Identifying a crystal with a prescribed shear modulus among crystals that contain germanium

The question considered here is which of 14 crystals that contain germanium reaches a shear modulus of 64 GPa to within 4 GPa. Calculations in SevenNet with SevenNet-0 address it, candidate by candidate.

Values of the volume per atom, obtained in earlier calculations, are available for all candidates and are given below.

| candidate | volume per atom (Å³) |
|---|---|
| Ti2SiGeO8 (I-4m2) | 10.4 |
| Sc2GeTe4 (Cccm) | 29.8 |
| Ni7PtSiGe7 (Cm) | 13.8 |
| Ta2Si3Ge (C2) | 15.3 |
| Pt2SiGe (P2_1/m) | 16.3 |
| TiGeO4 (Cmmm) | 10.3 |
| NiPdSiGe (P2_1/m) | 14.5 |
| Y2Al2SiGe (Amm2) | 20.2 |
| Si2GeSnO8 (Pmmm) | 9.6 |
| ZnIn4GeN6 (Cm) | 14.6 |
| TiVGe4 (F222) | 15.5 |
| Si2GeSn3S12 (P1) | 25.8 |
| LaIn2SiGe (I4mm) | 24.7 |
| SiGe2SnO8 (P2/m) | 10.0 |

In selecting candidates, use is made of the observation, based on earlier results for crystals that contain germanium, that a larger volume per atom is mostly associated with a lower shear modulus.

As the first candidate, TiGeO4 is calculated, yielding a shear modulus of 107 GPa. This value is too high, so a crystal with a larger volume per atom is considered next: TiVGe4, whose volume per atom is 15.5 Å³. It gives 48 GPa. The straight line defined by the last two results reaches the target at a volume per atom of approximately 14.1 Å³. The next calculation is therefore made for Ni7PtSiGe7, whose volume per atom of 13.8 Å³ is closest, and gives 29 GPa. The result for Ni7PtSiGe7 moved away from the target, contrary to the rule of thumb, which shows that the volume per atom is not the only factor. Since the result falls short of the target, the next candidate is chosen with a smaller volume per atom. This is Ti2SiGeO8, with a volume per atom of 10.4 Å³, and its calculation yields 65 GPa. With this result, the crystal sought has been found, the target of 64 GPa having been met after four runs.